Calculations with PBE+D3 in CP2K, one candidate at a time, look for a density of 5.36 g/cm³ within 0.10 g/cm³ among 13 crystals that contain selenium. Each candidate with its mean atomic mass, known beforehand:

| candidate | mean atomic mass (u) |
|---|---|
| BaSe (rock salt) | 108.2 |
| Ga2SeS (P-6m2) | 62.6 |
| SnSeS (P6_3mc) | 76.6 |
| Ag2Se (I4/mmm) | 98.2 |
| Bi3SbTe5Se (Cm) | 146.6 |
| Ge4SeS7 (P3m1) | 49.5 |
| Bi4TeSeO4 (Cmmm) | 110.6 |
| Mg3ZnSe4 (Pm-3m) | 56.8 |
| Zn4Se3S (Cm) | 66.3 |
| Cd3Te2Se (P3m1) | 111.9 |
| Cd2SeS (R-3m) | 84.0 |
| Te2Se (C2) | 111.4 |
| BiSbSe3 (Cm) | 113.5 |

In earlier results for crystals that contain selenium, mean atomic masses and densities mostly rise together: a higher mean atomic mass usually means a higher density. This guides the choice. The first candidate, BiSbSe3, gives 6.63 g/cm³. Above the target, so a lower mean atomic mass is tried next. Cd2SeS, at 84.0 u, gives 6.43 g/cm³. The value is above the target, so the next candidate has a lower mean atomic mass. This is Ga2SeS (62.6 u), which gives 4.40 g/cm³. Linear estimate: mean atomic mass of about 72.7 u. Closest remaining candidate SnSeS (76.6 u) gives 5.04 g/cm³. Search ended without a match after four runs. The results so far and the search rule place the wanted mean atomic mass between 76.6 u and 84.0 u, but no untried candidate falls in that range. Closest result: SnSeS, with 5.04 g/cm³.